Which of these 13 crystals that contain niobium has a formation energy of -2.190 eV/atom, to within 0.090 eV/atom? To find out, we calculate the formation energy for one candidate at a time, using r2SCAN in the unnamed plane-wave code. Before we begin, it helps to look at the mean nearest-neighbour distance of each candidate. The values come from earlier calculations and are shown below.

```json
[
  {"candidate": "TaNbAg2O6", "structure": "R-3", "mean nearest-neighbour distance (Å)": 2.0784},
  {"candidate": "Nb4V2C3", "structure": "C2/m", "mean nearest-neighbour distance (Å)": 2.1195},
  {"candidate": "ErNbInC", "structure": "P6_3mc", "mean nearest-neighbour distance (Å)": 2.4730},
  {"candidate": "CsLiTaNbO6", "structure": "R3m", "mean nearest-neighbour distance (Å)": 1.9987},
  {"candidate": "HfNb5N6", "structure": "P-6m2", "mean nearest-neighbour distance (Å)": 2.2115},
  {"candidate": "NbO2", "structure": "Pbca", "mean nearest-neighbour distance (Å)": 2.0557},
  {"candidate": "Ti2NbVO8", "structure": "Immm", "mean nearest-neighbour distance (Å)": 1.9641},
  {"candidate": "Nb3Mo3C2N4", "structure": "P-3m1", "mean nearest-neighbour distance (Å)": 2.2056},
  {"candidate": "HfNbN2", "structure": "P6_3/mmc", "mean nearest-neighbour distance (Å)": 2.2333},
  {"candidate": "Ta3NbGa4O16", "structure": "I-42m", "mean nearest-neighbour distance (Å)": 1.9651},
  {"candidate": "NbO", "structure": "Pm-3m", "mean nearest-neighbour distance (Å)": 2.1090},
  {"candidate": "Nb2CuSi2", "structure": "Immm", "mean nearest-neighbour distance (Å)": 2.4536},
  {"candidate": "NbPtIrRu", "structure": "P4mm", "mean nearest-neighbour distance (Å)": 2.6742}
]
```

When we choose among the candidates, a pattern from earlier results helps. In crystals that contain niobium, those with a larger mean nearest-neighbour distance mostly also have a higher formation energy. We start with ErNbInC, whose formation energy comes out as -0.658 eV/atom. Since the value exceeds the target, the next candidate should have a smaller mean nearest-neighbour distance. The calculation for Nb4V2C3, whose mean nearest-neighbour distance is 2.1195 Å, gives -0.552 eV/atom. This is further from the target than before, which the rule of thumb did not predict for Nb4V2C3. Clearly, other things besides the mean nearest-neighbour distance play a part. We keep searching. Since the value exceeds the target, the next candidate should have a smaller mean nearest-neighbour distance. The calculation for Ta3NbGa4O16, whose mean nearest-neighbour distance is 1.9651 Å, gives -2.585 eV/atom. A straight line through the last two results puts the target at a mean nearest-neighbour distance of about 1.9951 Å. Of the candidates left, CsLiTaNbO6 comes nearest, with 1.9987 Å, and it gives -2.639 eV/atom. Here the rule of thumb fails: CsLiTaNbO6 takes us away from the target. The mean nearest-neighbour distance is a useful guide, but not the only thing that counts. We go on to the next step. Since the value is too low, a crystal with a larger mean nearest-neighbour distance is chosen next. This is NbO, with 2.1090 Å, and it gives -2.220 eV/atom. This falls within the tolerance, so the search is complete after five runs, and this crystal is our answer.